Here we search for the share of Pt replaced by Co that gives FeNi2Pt (Pm) a net spin moment per atom of 1.351 μB, within 0.010 μB. Each run is a calculation with PBEsol in GPAW. We can only run the calculations at the following settings: 0, 33.3, 66.7 and 100 %. Values in between are not available.

At 66.7 %, the first calculation gives 1.257 μB.

This value is below the target. With only one run, we cannot yet tell which direction helps, so we try 100 % next and get 1.348 μB. We have hit the target of 1.351 μB closely enough, so no more runs are needed. In total the search took two runs.